Finding which of the 14 crystals of space group R3m has a mean nearest-neighbour distance of 2.628 Å, within 0.040 Å, meant calculating the candidates one after the other, which I did with r2SCAN in VASP.

For every candidate the mean atomic mass was already available, as the table below shows.

| candidate | mean atomic mass (u) |
|---|---|
| Ti4VC2N3 | 30.8 |
| TiCuO2 | 35.9 |
| ZrTiC | 50.4 |
| MgHgTeSe | 107.9 |
| Cd2SnPb2Se5 | 115.3 |
| NiCu2Ag3Sn2 | 93.4 |
| AlGaB2N4 | 21.8 |
| GaAsO3 | 38.5 |
| Ge2SnPb5C2 | 132.4 |
| Cd5Hg3Se4S4 | 100.5 |
| Ag3Pd3Sn2 | 110.0 |
| MgZnIN | 57.6 |
| Cd4HgS5 | 81.1 |
| Ga5SbAs2P2 | 68.2 |

Among crystals of space group R3m, a higher mean atomic mass has mostly gone with a larger mean nearest-neighbour distance in earlier results, which helped decide which candidate to try.

To begin with I took ZrTiC, which gave 2.184 Å. Since the result was below the target, I moved to NiCu2Ag3Sn2, with a higher mean atomic mass of 93.4 u, and got 2.655 Å. This is therefore the crystal the search was meant to find, reached after two runs.